For TiSiC2 (P-4m2), I searched for the biaxial strain in the (110) plane that gives a minimum direct gap of 0.531 eV within 0.007 eV, using calculations with PBE in GPAW. All structures were taken from an earlier relaxation with PBEsol. I could only run the calculations at -2.4, -1.6, -0.8 and 0 %.

My first run, at 0 %, gave 0.441 eV. The starting setting was already at the limit of the range, and the value was too low, so only one direction was left to search. The run with -1.6 % gave 0.532 eV. Because this result is within the tolerance of the target, I did not need any further runs. If I interpolate between the runs, exactly 0.531 eV would be reached at about -1.582 %.